The density of crystals that contain arsenic and the search for a target value

We search 11 crystals that contain arsenic for a density of 6.861 g/cm³, within 0.100 g/cm³, and calculate the density for one candidate at a time with PBE in VASP. We already know the mean atomic mass of all candidates, as the following table shows.

```
candidate	structure	mean atomic mass (u)
TiCoAs	half-Heusler	60.6
Al3InSbAsP2	Pmm2	56.8
ZrHfAs2P2	Pm	80.3
Ga2In2AsN3	Cm	60.8
Al4In4SbAs7	Pm	75.8
LiNd2AgAs4	P-4m2	87.9
Ga3In2As5	C2	81.3
Al2Ga3InAs2N4	Cm	48.7
AlSbAsN	R3m	59.4
NaBeAs	P6_3/mmc	35.6
AlBSbAs	Pm	58.6
```

Earlier results for crystals that contain arsenic show that those with a higher mean atomic mass mostly have a higher density. I use this to guide the choice.

1. Our first calculation treats AlSbAsN and gives a density of 4.696 g/cm³.
2. Since the last value is too low, the next candidate is Ga3In2As5, with a higher mean atomic mass of 81.3 u. We obtain 5.198 g/cm³.
3. The value falls short of the target. We therefore try LiNd2AgAs4, which has a higher mean atomic mass of 87.9 u, and obtain 6.878 g/cm³.

This ends the search: LiNd2AgAs4 gives 6.878 g/cm³, close enough to the target, after three runs.